The band gap of LiAg3H4F8 (R-3m) was to be brought to 4.608 eV, within 0.005 eV, by choice of the pressure. The runs used PBE0@PBE in GPAW. These calculations used structures relaxed previously with PBEsol. Runs were possible only at the following settings: 0, 1.5, 3 and 6 GPa.

A first run at 0 GPa gave 4.709 eV. With the first run already at the end of the available settings and its result too high, only one side was left to search. The run at 3 GPa followed and gave 4.641 eV. The right way, but not far enough: a run at 6 GPa, further along, gave 4.608 eV. With this the target was reached within the tolerance. The search took three runs in total.